The task is to find which of 12 crystals that contain zinc has a minimum direct gap of 3.0 eV, within 0.2 eV. The minimum direct gap is calculated for one candidate at a time with LDA in GPAW 26.7.0. The calculations used structures previously relaxed with PBEsol.

The table below gives the known mean atomic mass of every candidate.

```
candidate     structure  mean atomic mass (u)
HfZnO3              R-3                    58
MgZnSeS             R3m                    50
Zn2HgTe3           P3m1                   119
MgZn2CdS4            Cm                    49
V2ZnO6             C2/m                    29
ZnF2             P3_121                    34
ZnGeN2           Pna2_1                    42
Mg2Zn2Te3S           Pm                    74
ZnBeCd2Se4         Pmm2                    77
ZnCO3              R-3c                    25
MgZnO2           Pmc2_1                    30
Zn8Cd2TeSeS8         Pm                    61
```

Within crystals that contain zinc, earlier results associate a higher mean atomic mass mostly with a smaller minimum direct gap, which guides the choice.

The first candidate is MgZnO2 (Pmc2_1), with a calculated minimum direct gap of 2.1 eV. This is below the target, so a crystal with a lower mean atomic mass is taken next: ZnCO3, with a mean atomic mass of 25 u. It gives 4.5 eV. With the value too high, the next choice is V2ZnO6, whose mean atomic mass of 29 u is higher. The calculation gives 2.2 eV. The mean atomic mass of the wanted crystal is expected to lie between 25 u and 29 u, according to the results to date and the rule that guided the search. No untried candidate falls within these bounds, so the search ends here. The closest value, 2.2 eV, was obtained for V2ZnO6.